Here is our question. Which of 14 crystals of space group R-3 has an elastic constant C12 of 135.0 GPa, within 4.0 GPa? We calculate the elastic constant C12 for one candidate at a time, using SevenNet-l3i5 in SevenNet 0.13.0.

The next table shows one known value per candidate. It is the formation energy, taken from earlier calculations.

| candidate | formation energy (eV/atom) |
|---|---|
| Lu2CdSiO6 | −2.74 |
| Al3GaO6 | −2.65 |
| ScAlIn2O6 | −2.32 |
| GaIn3O6 | −1.60 |
| La2TiSnO6 | −2.79 |
| Lu2ScAlO6 | −3.39 |
| Zr3Hf3AlPb | −0.18 |
| Zr3Hf3AlGe | −0.33 |
| La2YAlO6 | −3.32 |
| LiNbS3 | −0.98 |
| Ca2LaRuO6 | −2.37 |
| Al3GaS6 | −0.90 |
| ZnIn2SnO6 | −1.47 |
| NiMo6Te8 | −0.14 |

For crystals of space group R-3, a higher formation energy mostly goes with a lower elastic constant C12. Earlier results show this. It helps us pick the next candidate.

The search starts at ScAlIn2O6. There the elastic constant C12 is 127.6 GPa.

This falls short of the target. Next we look for a lower formation energy. We take Al3GaO6, whose formation energy is −2.65 eV/atom. It yields 128.3 GPa.

The result is below what we want. We turn to La2TiSnO6, which has a lower formation energy of −2.79 eV/atom. Its calculation gives 108.8 GPa.

The result for La2TiSnO6 moved away from the target. This goes against the rule of thumb. So the formation energy is not all that counts. We continue the search. Since the value falls short of the target, I took Lu2ScAlO6, whose formation energy is lower at −3.39 eV/atom. The result was 132.7 GPa.

This is the crystal we were looking for. The search stops here.